Progress on adjusting biaxial strain in the (10-10) plane to bring the density of WMoN2 (P-3m1) to a target value

We want to find the biaxial strain in the (10-10) plane at which the density of WMoN2 (P-3m1) comes to 12.995 g/cm³, to within 0.020 g/cm³, using MACE-MPA-0 calculations in MACE. The available settings are -1, 0, +1 and +2 %, and any answer must come from this list.

At 0 %, the starting point, the result is 12.835 g/cm³.

Our current value was too low. Physics helps here: stretching a crystal usually lowers its density. That fixes the side of the next setting, −1 %, and the run there gave 12.983 g/cm³. This result is inside the tolerance, so the search is complete.